Which of 11 crystals that contain cadmium has a formation energy of -1.202 eV/atom, within 0.040 eV/atom? This is found by calculations with PBE+D3(BJ) in ABINIT 10.8.3, one candidate at a time. The table below gives the known mean atomic mass of every candidate.

| candidate | mean atomic mass (u) |
|---|---|
| MgCdCl4 (C2/m) | 46.42 |
| MgCdBr2Cl2 (Cm) | 61.24 |
| ZnCdCl4 (C2/m) | 53.27 |
| CdF2 (rutile) | 50.14 |
| CdHg3Br8 (P-42m) | 112.78 |
| CdSnS2 (R3m) | 73.81 |
| CdPbI4 (P3m1) | 137.87 |
| MgCdI4 (P2_1/m) | 107.39 |
| CdHg3I8 (P-42m) | 144.12 |
| CdSnO2 (P4mm) | 65.78 |
| Mg2CdHgI8 (Pm) | 114.73 |

Among crystals that contain cadmium, a higher mean atomic mass has mostly been found together with a higher formation energy. The choice of candidates is guided by this. First, MgCdCl4 is calculated. The result is -1.602 eV/atom. The result is too low. A higher mean atomic mass is therefore sought. CdSnS2 is chosen (73.81 u), and it gives -0.409 eV/atom. The target is placed at a mean atomic mass of about 55.60 u by a straight line. The nearest candidate left is ZnCdCl4, with 53.27 u. It gives -1.193 eV/atom. This crystal meets the requirement. The search is finished after three runs.